### Finding the biaxial strain in the (001) plane that gives InTe (rock salt) the wanted maximum zone-centre phonon frequency without LO shift

For InTe (rock salt), the task is to tune the biaxial strain in the (001) plane until the maximum zone-centre phonon frequency without LO shift is 129.9 cm⁻¹ to within 2.0 cm⁻¹. The calculations were done with PBEsol in GPAW 26.7.0. Keep in mind that runs are only possible at -3.6, -2.4, -1.2 and 0 %, so the answer has to be one of those settings.

Starting at 0 %, the result is 90.2 cm⁻¹. That first value was too low, and because it came from the setting at the edge of the range, there's just one direction left to try. -2.4 % came next and gave 116.7 cm⁻¹. Going by a straight line through the previous two points, the target should be near -3.6 %. At -3.6 %, the nearest setting on offer, the result is 129.9 cm⁻¹. That's within the tolerance, so the search is done.